We look for the biaxial strain in the (001) plane that brings the density of CdSn3S4 (Pm-3m) to 5.723 g/cm³, allowing a tolerance of 0.010 g/cm³. The calculations use PBEsol in Quantum ESPRESSO 7.5. Calculations are available only at -2.4, -1.6, -0.8 and 0 %, so the answer has to be one of these settings.

At 0 %, the starting point, the result is 5.496 g/cm³.

At present the result is too low. We know that stretching a crystal usually lowers its density, and this points towards -0.8 %. That setting gives 5.571 g/cm³.

A straight line through the last two runs reaches the target at about -2.42 %. The nearest available setting is -2.4 %, which gives 5.722 g/cm³.

With 5.722 g/cm³ at -2.4 %, the target of 5.723 g/cm³ is met, after three runs.